## Choosing among crystals that contain phosphorus by elastic constant C44

Using tblite with GFN1-xTB, we calculate the elastic constant C44 of 10 crystals that contain phosphorus, one at a time, looking for a value of 26.7 GPa within 0.9 GPa. From previous calculations we already know the mean nearest-neighbour distance of each candidate. These values are collected in the following table.

| candidate | mean nearest-neighbour distance (Å) |
|---|---|
| Al4As3P (P-4m2) | 2.401 |
| AlIn3P4 (P3m1) | 2.512 |
| B4P3N (R3m) | 1.831 |
| Ga3AsP2 (P3m1) | 2.448 |
| In4AsP3 (P3m1) | 2.588 |
| AlIn2P3 (I-4m2) | 2.488 |
| Al7As5P2 (R3m) | 2.397 |
| Ga2AsP (R3m) | 2.452 |
| Al2Ga5As6P (R3m) | 2.455 |
| Al2In5As3P4 (R3m) | 2.511 |

Among crystals that contain phosphorus, a larger mean nearest-neighbour distance has mostly gone with a lower elastic constant C44 in earlier results. This helps us decide which candidate to try. Our first candidate, Ga3AsP2, gives 32.2 GPa. Too high. A larger mean nearest-neighbour distance should help, so Al2Ga5As6P is next, with a mean nearest-neighbour distance of 2.455 Å. It gives 26.9 GPa. That matches the target of 26.7 GPa within the tolerance, and the search is complete after two runs.